### Finding the biaxial strain in the (100) plane that gives SiGe2Sn3N8 (Pm) a chosen volume per atom

Our target is a volume per atom of 14.21 Å³ for SiGe2Sn3N8 (Pm), with a tolerance of 0.02 Å³. The setting we vary is the biaxial strain in the (100) plane, and each run uses PET-MAD-S 1.6 in UPET. Only the settings -1.5, -0.75, 0, +0.75 and +1.5 % can be used for runs.

Our first setting is −1.5 %. The result is 13.86 Å³. So far the result is too low, and stretching a crystal usually gives it more volume. The search therefore moves to 0 %, on the side that corrects this, and obtains 14.12 Å³. Drawing a straight line through the last two results, we expect the target near +0.52 %. We run the closest available setting, +0.75 %, and get 14.22 Å³. This meets the target within the tolerance, and the search is complete after three runs.

The following table gives each run from the steps above, in the order in which they were made.

```json
[
  {"strain (%)": -1.5, "volume per atom (Å³)": 13.86},
  {"strain (%)": 0, "volume per atom (Å³)": 14.12},
  {"strain (%)": 0.75, "volume per atom (Å³)": 14.22}
]
```